Target transverse speed of sound: 3.236 km/s, within 0.100 km/s. Candidates: 15 crystals that contain magnesium. Calculated one by one, MACE-MPA-0, MACE.

Each candidate already has a calculated volume per atom. The values are below.

```
candidate           volume per atom (Å³)
Mg3Si2GeN6 (P31m)                   11.5
Mg3ZnSn2O8 (R-3m)                   11.7
MgZn4CdO6 (Cm)                      13.0
SrMgO4 (P2_1/c)                     12.5
Mg3ZnSi2O8 (R-3m)                    9.9
MgCd (P4/mmm)                       21.7
Mg2SiH2O5 (Imm2)                    12.0
Mg2SiSnP4 (I-4)                     23.2
Mg3HgTe2S2 (P3m1)                   29.4
MgCdSi2As2P2 (C2)                   22.8
MgS (rock salt)                     17.7
MgZnAl4Te8 (F-43m)                  28.7
MgHfO3 (Cmce)                       12.4
Mg4Ta2S9 (P-3c1)                    20.4
CsMg4As2P (P4/mmm)                  26.9
```

For crystals that contain magnesium, a larger volume per atom mostly goes with a lower transverse speed of sound. That is from earlier results. We use it to pick the next candidate.

1. First calculation, Mg4Ta2S9: 1.983 km/s.
2. Too low a result points to a smaller volume per atom, and Mg3ZnSn2O8, at 11.7 Å³, is calculated next, yielding 3.533 km/s.
3. From the last two results, a straight line points to a volume per atom of about 13.4 Å³. Ran MgZn4CdO6 (13.0 Å³): 2.551 km/s.
4. Linear estimate for volume per atom: 12.1 Å³. Mg2SiH2O5 is closest among those left, with 12.0 Å³. Value 3.490 km/s.
5. Too high. Next comes SrMgO4, whose volume per atom is larger at 12.5 Å³. Its result is 3.066 km/s.
6. Under target, so smaller volume per atom next. Candidate MgHfO3, volume per atom 12.4 Å³. Result: 3.255 km/s.

This is the one. We stop here.